Among 13 crystals that contain aluminium, we searched for one with an effective hole mass of 0.24 mₑ to within 0.03 mₑ. Each candidate was calculated in turn with LAK as implemented in VASP. The geometries come from an earlier relaxation with PBEsol.

Previous calculations give the band gap of all candidates. They are summarised in the table that follows.

```
candidate          band gap (eV)
LiLu4AlS8 (F-43m)           2.03
Y2ScAlN4 (C2/m)             0.92
Al3BN4 (Pm)                 5.30
AlGa2In3As6 (P1)            1.16
Al3GaAg4O8 (R-3m)           1.96
AlGaInAs3 (P1)              1.63
Y2AlInN4 (R3m)              1.64
Al3In3As2P4 (Cm)            2.08
AlGaInSb3 (P3m1)            0.39
Al5InAs2P4 (Cm)             2.36
AlGa4Sb5 (I-4)              1.03
Al3Sb2P (I-4m2)             1.44
AlGaInAs3 (P3m1)            1.01
```

In earlier results for crystals that contain aluminium, crystals whose band gap is larger mostly have a larger effective hole mass. We rely on this trend when selecting candidates.

1. We started with AlGa2In3As6, which gave 0.16 mₑ.
2. The value was too low. The next candidate, Al3Sb2P, has a larger band gap of 1.44 eV, and it gave 0.25 mₑ.

It is therefore the crystal that was looked for. The search required two runs.